**Finding the biaxial strain in its plane at which PtS2 (single layer) reaches a given film height**

At which biaxial strain in its plane would the film height of PtS2 (single layer) come to 2.37 Å, within 0.01 Å? This was determined by PBEsol calculations in GPAW. Calculations could be carried out only at 0, +1, +2 and +4 %.

The first run, at 0 %, gave 2.44 Å.

A value that was too high came from the first run, which had used the setting at the end of the range. The search therefore continued with +1 % on the only side left, and this run gave 2.40 Å.

From the last two runs, a linear estimate placed the target near +1.7 %. The nearest available setting, +2 %, gave 2.36 Å.

With the result within the tolerance around the target of 2.37 Å, the search was complete after three runs.